The aim is to find the pressure that brings the lattice parameter c of Ga2InBN4 (Cm) to 5.350 Å, within a tolerance of 0.008 Å. The calculations are carried out with PBEsol in the unnamed plane-wave code. Only the settings 0, 5, 10 and 20 GPa were available for the calculations.

The initial run at 5 GPa returned 5.371 Å. Since the value so far is too high and pressure usually shortens the lattice parameters, the search continued with 20 GPa. This run gave 5.259 Å.

A straight line through the last two runs reaches the target at about 7.8 GPa. The nearest available setting, 10 GPa, gave 5.330 Å. The target of 5.350 Å is bracketed by the results for 5 GPa and 10 GPa, which are neighbours among the available settings. Both miss the tolerance, so no setting is accepted. The result for 10 GPa is the closest, at 5.330 Å. By linear interpolation the target would be reached at about 7.6 GPa.